The aim is to find the strain along [001] under uniaxial stress at which the density of RhSi (P2_1/c) reaches 8.521 g/cm³, to within 0.010 g/cm³. The density is calculated with PET-OMAD-S in UPET. Calculations are available only at the following settings: -3.6, -2.4, -1.2 and 0 %.

A first calculation at 0 % gives 8.378 g/cm³. As the result to date is too low, and because stretching a crystal usually lowers its density, the search moves to -1.2 %. This gives 8.432 g/cm³.

The last two runs, joined by a straight line, point to about -3.2 %. The nearest setting that can be used is -3.6 %, giving 8.545 g/cm³. With the target bracketed by -3.6 % and -1.2 %, the next setting is -2.4 %, which lies between them. The value there is 8.488 g/cm³. The search ends without a suitable setting. The target of 8.521 g/cm³ lies between the results for the adjacent settings -3.6 % and -2.4 %, yet both fall outside the tolerance. The closer of the two is -3.6 %, with 8.545 g/cm³. A straight line between them reaches the target at roughly -3.1 %.